**Progress on screening films that contain oxygen by ionisation energy**

We have 10 films that contain oxygen and want one whose ionisation energy is 7.6 eV, give or take 0.1 eV. The ionisation energy is calculated with PBE in Quantum ESPRESSO, one candidate at a time.

For each candidate, the mean nearest-neighbour distance is known from calculations done before. The values are:

```
candidate,crystal structure,film,mean nearest-neighbour distance (Å)
ZnO(10-10),wurtzite,14.2 Å,1.95
HfTiO4(100),P-42_1m,7.1 Å,1.92
LaAuO2(11-20),R-3m,7.8 Å,2.09
Mg3ZnO4(11-20),R-3m,4.5 Å,2.05
Mg2ZnO3(001),Immm,9.1 Å,2.05
SrSb2O6(11-20),P-31m,10.7 Å,2.03
MgZn4CdO6(010),Cm,5.0 Å,1.93
MgO(110),rock salt,4.5 Å,2.08
SiO2(010),Pna2_1,7.1 Å,1.59
La2O3(0001),P-3m1,18.5 Å,2.44
```

Among films that contain oxygen, a larger mean nearest-neighbour distance has mostly gone with a lower ionisation energy in earlier results, so that is our guide here.

Starting with La2O3(0001), we get an ionisation energy of 5.5 eV.

Too low. Going to a smaller mean nearest-neighbour distance, we tried LaAuO2(11-20) (2.09 Å) and got 4.3 eV.

The result for LaAuO2(11-20) moved away from the target, against the rule of thumb, so the mean nearest-neighbour distance is not all that matters. We carry on with the search. Since we fell short, the next candidate is SiO2(010), whose mean nearest-neighbour distance is smaller at 1.59 Å. It comes out at 8.0 eV.

To bring the value down to the target, we chose a crystal with a larger mean nearest-neighbour distance, namely HfTiO4(100) at 1.92 Å. The result is 7.6 eV.

So this is the crystal we were looking for, and the search ends after four runs.